On the biaxial strain in the (010) plane required for a given volume per atom of Ga2AsP (Cm)

The question considered here is which biaxial strain in the (010) plane gives Ga2AsP (Cm) a volume per atom of 21.919 Å³, to within 0.060 Å³. It is answered with PBEsol calculations carried out in VASP 6.6.1. The set of settings at which calculations were possible is limited to 0, +1.2, +2.4 and +3.6 %.

Calculated at 0 %, the value is 21.547 Å³. Given that the present result is too low, and given that stretching a crystal usually gives it more volume, the appropriate next setting is +2.4 %. It gives 22.350 Å³. Drawing a straight line through the two most recent results suggests about +1.1 %. The run is therefore made at +1.2 %, the nearest available setting, and yields 21.940 Å³. The target is thus reached within the tolerance, and the search ends here.